The search covers 9 crystals of space group P-3m1. For each candidate, VASP calculates the formation energy with r2SCAN+D3(BJ). The target is -1.97 eV/atom, with a tolerance of 0.04 eV/atom. The table below gives the known mean atomic mass of each candidate.

```
candidate,mean atomic mass (u)
Mo2SeS3,61.18
Al2CdSnO6,38.11
TaNbS4,67.02
ZrTi3Se8,72.22
Sn2Se3S,84.40
Ga2CdSnO6,46.66
Mg2In2Te2O3,64.61
In2CdSnO6,55.68
TiSb2O6F2,38.67
```

Earlier results cover crystals of space group P-3m1. They show that a higher mean atomic mass mostly comes with a higher formation energy. The workflow uses this to pick candidates.

The first candidate is Mg2In2Te2O3. Its formation energy comes out as -1.45 eV/atom. This result is too high. The next candidate therefore has a lower mean atomic mass. It is Ga2CdSnO6, with a mean atomic mass of 46.66 u. Its result is -1.76 eV/atom. The value is too high. TiSb2O6F2 is calculated next, because its mean atomic mass of 38.67 u is lower. The result is -1.96 eV/atom. The target of -1.97 eV/atom is met by this crystal. The search stops after three runs.